**Finding the right biaxial strain in the (010) plane for a chosen volume per atom in WSiGe (Cmcm)**

At which biaxial strain in the (010) plane does the volume per atom of WSiGe (Cmcm) reach 14.770 Å³, within 0.030 Å³? Calculations with PBE in Quantum ESPRESSO can answer this. Runs were possible at a fixed set of settings only. These were -1, 0, +1 and +2 %.

The first run is at 0 %. It gives 14.520 Å³.

It is known that stretching a crystal usually gives it more volume. With the value too low, the search turns to +1 %. The result there is 14.752 Å³.

The value is within the tolerance. No further runs are needed.